The density of SrCl2 (fluorite) is to be brought to 3.22 g/cm³, within 0.01 g/cm³, by choosing the biaxial strain in the (001) plane. Each run is an optB88-vdW calculation in CP2K 2026.2. The available settings are -4.5, -3, -1.5 and 0 %. Runs cannot be performed anywhere else.

A first calculation at 0 % yields 3.08 g/cm³. The value so far is too low. Since stretching a crystal usually lowers its density, the next setting to try is -1.5 %, which gives 3.15 g/cm³.

A straight line through the two latest results meets the target near -3.0 %, so the next run is at -3 %: 3.22 g/cm³. That is close enough to the target, so we stop here.